Question: which of 12 crystals of space group P4/mmm has a density of 4.234 g/cm³, within 0.300 g/cm³? The density is calculated for one candidate at a time with r2SCAN in the unnamed plane-wave code. For guidance, the table gives the already known mean atomic mass of every candidate.

| candidate | mean atomic mass (u) |
|---|---|
| AgRu3 | 102.77 |
| In2Au | 142.20 |
| PtWMo2 | 142.71 |
| CdPbS2 | 95.93 |
| LuAl2BiO6 | 53.39 |
| Sr2TiNbO6 | 41.20 |
| WMoSi4 | 65.36 |
| Li2MgBi | 61.79 |
| NaCa2V3O10 | 26.00 |
| MgZr2Ti | 63.66 |
| Ti2CoW | 84.63 |
| CaCuSe2 | 65.39 |

For crystals of space group P4/mmm, earlier results link a higher mean atomic mass to a higher density in most cases. The choice of candidates follows that trend.

The first candidate is AgRu3, and its density comes out as 11.808 g/cm³.

Too high. Moving to a lower mean atomic mass, the next candidate is Sr2TiNbO6 (41.20 u), which gives 5.438 g/cm³.

On a linear estimate, the target corresponds to a mean atomic mass of about 29.56 u. Running NaCa2V3O10, the closest remaining candidate at 26.00 u, gives 3.625 g/cm³.

After three runs, the search ends without a candidate. The guiding rule and the data collected place the required mean atomic mass between 26.00 u and 41.20 u, and no remaining untried candidate lies there. Closest result: NaCa2V3O10, with 3.625 g/cm³.